We look for an electron affinity of 1.659 eV, within 0.100 eV, among 10 films with (001) faces that contain oxygen. The electron affinity is calculated with HSE06@PBE in GPAW, one candidate at a time. The structures used here come from an earlier relaxation with PBE.

First, the band gap of every candidate. Earlier calculations give these values:

| candidate | crystal structure | film | band gap (eV) |
|---|---|---|---|
| ZrSiO4(001) | I4_1/a | 8.0 Å | 6.08 |
| HfSnO4(001) | P2/c | 10.6 Å | 3.87 |
| TaAlO4(001) | P2/c | 9.9 Å | 4.82 |
| HfO2(001) | – | 8 Å, Hf at the surface | 4.78 |
| BiAsO4(001) | I4_1/a | 5.9 Å | 3.90 |
| BaWO4(001) | I4_1/a | 6.5 Å | 6.38 |
| SiGeN2O(001) | P2_1 | 9.7 Å | 3.96 |
| Hf2S3O(001) | P2_1 | 19.7 Å | 2.41 |
| GeO2(001) | rutile | 5.8 Å | 3.89 |
| MgSiO3(001) | C2/c | 9.9 Å | 4.77 |

We can lean on earlier results for films with (001) faces that contain oxygen. In those, crystals with a larger band gap mostly had a smaller electron affinity. The choice follows this trend.

We begin with MgSiO3(001) and get 2.776 eV.

The result is too high. We move to a larger band gap and take ZrSiO4(001) (6.08 eV). It gives 2.595 eV.

This is too high, so we go to a crystal with a larger band gap. That is BaWO4(001), with 6.38 eV. Its result is 1.681 eV.

The search is over after three runs: this crystal is the one we were looking for.